**Finding the biaxial strain in the (001) plane that gives Co2NiRuSi8 (Cmmm) a target density**

I want the biaxial strain in the (001) plane at which the density of Co2NiRuSi8 (Cmmm) reaches 5.148 g/cm³, within 0.008 g/cm³. I calculate it with PET-OMat-S in UPET 0.3.1. Only -2, -1, 0, +1 and +2 % can be computed, so I stay with those.

The first run, at 0 %, gives 5.105 g/cm³.

The value so far is too low. Since stretching a crystal usually lowers its density, I moved to −1 %, which gave 5.149 g/cm³.

That meets the target of 5.148 g/cm³, and I end the search.

An interpolation between runs puts 5.148 g/cm³ at about −0.98 %.